We sought the biaxial strain in the (001) plane at which the volume per atom of NaVMnF6 (P4_2nm) reached 13.379 Å³ to within 0.010 Å³, using CHGNet 0.3.0 calculations in the chgnet package. The search was limited to the settings for which runs were possible, namely -0.5, 0, +0.5 and +1 %.

The first run, at 0 %, gave 13.455 Å³. -0.5 % came next and gave 13.378 Å³. It was chosen because the value had been too high and stretching a crystal usually gives it more volume. This met the target of 13.379 Å³ within the tolerance after two runs in total.